The question was which of 12 crystals of two elements had a volume per atom of 19.3 Å³, within 0.8 Å³. We calculated the volume per atom one candidate at a time, with PBE in VASP. The table below lists the known mean atomic mass of each candidate.

| candidate | mean atomic mass (u) |
|---|---|
| Zr3S2 (P-6m2) | 67.6 |
| In3Sb (Im-3m) | 116.6 |
| Sn2O (CdI2 type) | 84.5 |
| Hg2Te3 (P-3m1) | 156.8 |
| TaN (Pmmn) | 97.5 |
| PtGe (CsCl type) | 133.9 |
| AlRu (CsCl type) | 64.0 |
| In6As (R-3) | 109.1 |
| GaSb2 (rutile) | 104.4 |
| TmI4 (Ccce) | 135.3 |
| RhGe (rock salt) | 87.8 |
| Cd3Te2 (P4/mbm) | 118.5 |

The choice followed earlier results for crystals of two elements. In these, the volume per atom was mostly larger where the mean atomic mass was higher.

First came In6As. Its volume per atom was 27.6 Å³.

Above the target. A crystal with a lower mean atomic mass was needed. We took Sn2O (84.5 u), which gave 19.9 Å³.

This crystal met the target of 19.3 Å³. The search ended.